### Finding a crystal with a target minimum optical phonon frequency among crystals of space group Imm2

Out of 9 crystals of space group Imm2, which one has a minimum optical phonon frequency of 75.0 cm⁻¹, to within 2.0 cm⁻¹? I calculated the candidates one by one with PBE in VASP 6.6.1.

Here is the bulk modulus for each candidate, taken from earlier calculations:

\begin{tabular}{lr}
\hline
candidate & bulk modulus (GPa) \\
\hline
TaVP2 & 184.6 \\
Al2Ga2InSb5 & 46.1 \\
AlGa4SbAs4 & 58.0 \\
Cd4HgTe5 & 34.4 \\
In3SbP2 & 50.0 \\
Zn2CdTeS2 & 54.0 \\
Ga2InSb3 & 41.9 \\
Zn4HgTe5 & 41.8 \\
Ga4InSb2As3 & 50.5 \\
\hline
\end{tabular}

To choose the next candidate, it helps that for crystals of space group Imm2 a higher bulk modulus has mostly gone with a higher minimum optical phonon frequency in earlier results.

First up is Zn2CdTeS2, and its minimum optical phonon frequency is 47.2 cm⁻¹.

That falls short, so the next candidate is AlGa4SbAs4, with a higher bulk modulus of 58.0 GPa. Its result is 48.0 cm⁻¹.

Too low, so the next choice is TaVP2, whose bulk modulus is higher at 184.6 GPa. The result is 173.4 cm⁻¹.

So the search stops here without a hit. From what we have computed and the rule we followed, the bulk modulus of the wanted crystal should lie between 58.0 GPa and 184.6 GPa. None of the remaining untried candidates lies there, and the nearest value we found was 48.0 cm⁻¹, for AlGa4SbAs4.